### Ionisation energy screening of sheets that contain bismuth

Goal: pick, from 9 sheets that contain bismuth, a crystal with an ionisation energy of 6.182 eV within 0.050 eV. The ionisation energy comes from PBE0@PBE runs in GPAW, one candidate at a time. These calculations use structures previously relaxed with PBE. For each candidate, the band gap is known from earlier calculations and appears in the following table.

\begin{tabular}{lr}
\hline
candidate & band gap (eV) \\
\hline
BiSb3Te2Se4 & 1.89 \\
Bi4Se3S3 & 2.12 \\
BiSbI6 & 3.62 \\
BiAsTe2Se & 1.53 \\
BiSb5S9 & 1.75 \\
GaBiTe2Se & 2.26 \\
BiSb3Te6 & 1.69 \\
Bi2As4Te3Se6 & 1.73 \\
Bi2TeSe2 & 2.22 \\
\hline
\end{tabular}

Among sheets that contain bismuth, those with a larger band gap mostly have a higher ionisation energy, according to earlier results. We use this to choose the next candidate.

1. The first candidate is BiSb3Te6, with an ionisation energy of 5.668 eV.
2. To raise the value, we pick a crystal with a larger band gap, GaBiTe2Se at 2.26 eV. It gives 6.159 eV.

This crystal meets the target of 6.182 eV, so the search ends after two runs.